The goal is to find the biaxial strain in the (001) plane at which the density for ZrN (rock salt) comes to 7.28 g/cm³, within 0.02 g/cm³. I ran PBEsol calculations in VASP at several settings. We can only run at -1, 0, +1 and +2 %, which means the closest match among those is the best we can report.

Starting at 0 %, the result is 7.40 g/cm³. The current value is too high, and stretching a crystal usually lowers its density. That makes +2 % the sensible next step. It gave 7.16 g/cm³. The linear estimate from the last two runs is about +1.0 %. I used the nearest available setting, +1 %, and got 7.28 g/cm³. That's within the tolerance, so the search is done.